We ask at which pressure the lattice parameter a of Si5Sn2C (Cmm2) reaches 7.5541 Å, within 0.0050 Å. r2SCAN calculations in GPAW 26.7.0 answer this. Calculations are available only at 0, 1, 2, 3 and 4 GPa.

We start at 1 GPa. This gives 7.6005 Å. Because pressure usually shortens the lattice parameters, a result that is too high points to 2 GPa. That setting gives 7.5740 Å. Drawing a straight line through the last two results points to about 2.8 GPa. At the nearest setting, 3 GPa, the result is 7.5510 Å. The result lies within the tolerance. The search ends after three runs.